### Identifying a crystal with a prescribed net spin moment per atom among films with (010) faces

The aim is to identify which of 10 films with (010) faces has a net spin moment per atom of 0.9 μB, to within 0.1 μB. The net spin moment per atom is calculated with PBEsol in VASP, one candidate at a time. The density of states near the Fermi level of each candidate is known from earlier calculations and is listed in the following table.

```
candidate,crystal structure,film,DOS within 0.2 eV of the Fermi level (states/eV per atom)
FeNiPd(010),Imm2,3.5 Å,1.32
CoNiRu(010),Pmm2,8.9 Å,1.49
Co5Ir(010),Cmmm,10.5 Å,1.50
FeNiB2(010),Pmc2_1,11.7 Å,0.51
Fe3CoNiPd(010),Cm,5.4 Å,1.07
Fe5Ni(010),Cmmm,5.9 Å,0.97
TiRuO4(010),Cmmm,9.9 Å,0.54
Zr2Ti2CrN5(010),Immm,6.5 Å,0.40
TiNbO4(010),Pnc2,7.0 Å,0.43
MnCrAs2(010),Pmc2_1,18.2 Å,0.65
```

In selecting candidates, use is made of the observation, based on earlier results for films with (010) faces, that a higher density of states near the Fermi level is mostly associated with a larger net spin moment per atom. For TiNbO4(010), the first crystal considered, the net spin moment per atom comes out as 0.0 μB. To raise the result, a candidate with a higher density of states near the Fermi level is selected, namely Fe5Ni(010) (0.97 states/eV per atom). It yields 2.3 μB. Linear estimation from the two latest results indicates a density of states near the Fermi level of about 0.64 states/eV per atom. Of those remaining, MnCrAs2(010) (0.65 states/eV per atom) is the nearest, and it gives 0.9 μB. As this value is within the tolerance of the target, the search is concluded, and this crystal is the one sought.